Here 12 crystals that contain bismuth are screened for a volume per atom of 34.261 Å³, with a tolerance of 0.800 Å³, by calculating one candidate after the other with LDA in VASP 6.6.1. The table below gives the mean atomic mass of each candidate, which is already available.

```
candidate      structure  mean atomic mass (u)
PbBi2Te4           I-4m2                 162.2
GeBiSbTe4          I-4m2                 130.5
Al2Ni4BiSb            Pm                  77.4
Bi2SbSe3           P-3m1                 129.4
BiSbTe3             P2/m                 142.7
Li2AgBi           P4/mmm                  82.7
BiSeI               Pnma                 138.3
LiTi2BiO6             R3                  40.8
AgBiO2            P2_1/m                  87.2
CdSiBi2            P-4m2                 139.6
LaPtBi      half-Heusler                 181.0
BiSb         zinc blende                 165.4
```

Among crystals that contain bismuth, earlier results indicate that a higher mean atomic mass usually goes with a larger volume per atom. That trend is used to guide the search. For the first candidate, Bi2SbSe3, the calculated volume per atom is 25.840 Å³. That is too low, so the next candidate should have a mean atomic mass that is higher: PbBi2Te4, with 162.2 u. It gives 34.537 Å³. This is the one we were after, which ends the search after two runs.